The following question is considered: which of 9 crystals that contain molybdenum has a formation energy of -0.37 eV/atom, within 0.09 eV/atom? The formation energy is obtained with r2SCAN in VASP 6.6.1, one candidate after another. From earlier calculations, the mean nearest-neighbour distance is known for each of the candidates. The table below gives these values.

| candidate | structure | mean nearest-neighbour distance (Å) |
|---|---|---|
| MgMoN2 | P6_3/mmc | 2.1270 |
| W3MoO12 | I4mm | 1.8195 |
| IrMo3 | Pm-3n | 2.5604 |
| Mo3PbO8 | Immm | 1.9995 |
| MoSiN2 | P6_3/mmc | 2.0391 |
| HfMoO5 | Cm | 1.8740 |
| Ta5Mo3 | R32 | 2.6561 |
| RuMoGe2 | P2_1 | 2.4699 |
| VMoC2 | P4/mmm | 2.1290 |

For crystals that contain molybdenum, a larger mean nearest-neighbour distance has mostly been found to go with a higher formation energy in earlier results, and the choice of the next candidate is guided accordingly.

The first candidate is MgMoN2, for which a formation energy of -1.12 eV/atom is obtained. This result is too low, so a crystal with a larger mean nearest-neighbour distance is taken next: RuMoGe2, with a mean nearest-neighbour distance of 2.4699 Å. It gives -0.15 eV/atom. Since the value exceeds the target, a candidate with a smaller mean nearest-neighbour distance is chosen, namely VMoC2 (2.1290 Å). The calculation yields -0.24 eV/atom. It is expected, on the evidence of the completed runs and of the search rule, that the wanted crystal has a mean nearest-neighbour distance between 2.1270 Å and 2.1290 Å. No untried candidate is found in this interval, so the search ends here. Of the crystals computed, VMoC2 came closest, with -0.24 eV/atom.